Target density of states near the Fermi level: 0.741 states/eV per atom, within 0.030 states/eV per atom. Candidates: 14 crystals that contain molybdenum. Calculated one by one, vdW-DF-C09, SIESTA. Before these runs, all structures were relaxed with PBEsol.

Candidates and their mean atomic mass, known in advance:

```
candidate          mean atomic mass (u)
MoP2 (C2/m)                          53
CoMo3 (Pm-3n)                        87
PtRhMo6 (Pm-3)                      109
Ti2Mo2CN (Imm2)                      52
AlRu2Mo3 (P4/mmm)                    86
MnFeMo2 (P4/mmm)                     76
Ti2Mo2CN (I-4m2)                     52
CuPtMo6 (Pm-3)                      104
NbCr2MoN4 (P3m1)                     44
FeMoSi2 (P2_1)                       52
TiMoN (I4_1md)                       53
PtIrMo6 (Pm-3)                      120
MoP (WC type)                        63
IrMo3 (Pm-3n)                       120
```

Among crystals that contain molybdenum, earlier results link a higher mean atomic mass to a higher density of states near the Fermi level in most cases. The choice follows this. Started with NbCr2MoN4. Got 0.477 states/eV per atom. Under target, so higher mean atomic mass next. Candidate MoP, mean atomic mass 63 u. Result: 0.380 states/eV per atom. Wrong direction with MoP, despite its mean atomic mass. Keep searching. Under target, so higher mean atomic mass next. Candidate AlRu2Mo3, mean atomic mass 86 u. Result: 0.742 states/eV per atom. This is the one. We stop here.